The question addressed was which of 8 crystals that contain lanthanum would have an effective electron mass of 0.54 mₑ with a tolerance of 0.02 mₑ. Calculations with MS2 in VASP were performed on one candidate at a time. These calculations were performed on structures relaxed in advance with PBEsol. Values of the band gap for each candidate were available from earlier calculations and are listed in the following table.

| candidate | structure | band gap (eV) |
|---|---|---|
| LaY2N3 | P-3m1 | 0.320 |
| LaTaO4 | P-4m2 | 2.192 |
| La2ScAlO6 | Cm | 3.355 |
| La2HfFeS6 | Fm-3m | 0.721 |
| Ba2LaAg5S6 | C2/m | 1.439 |
| LaGa2BiO6 | P-3m1 | 2.311 |
| Ba2LaAg5Te6 | C2/m | 0.870 |
| La2Ti2O7 | Fd-3m | 3.335 |

For crystals that contain lanthanum, previous results indicated that the band gap and the effective electron mass mostly rose together, those with a larger band gap having a larger effective electron mass. This informed the selection.

1. The first calculation, for LaTaO4, yielded 0.83 mₑ.
2. The value lay above the target, so the search moved to a smaller band gap. For La2HfFeS6, with 0.721 eV, the calculation gave 0.36 mₑ.
3. A linear estimate based on the last two results gave a band gap of about 1.284 eV. The candidate Ba2LaAg5S6, with 1.439 eV, was closest and resulted in 0.57 mₑ.
4. To lower the result, a candidate with a smaller band gap was selected, namely Ba2LaAg5Te6 (0.870 eV). It gave 0.53 mₑ.

The value agreed with the target of 0.54 mₑ, so this crystal was taken as the one sought.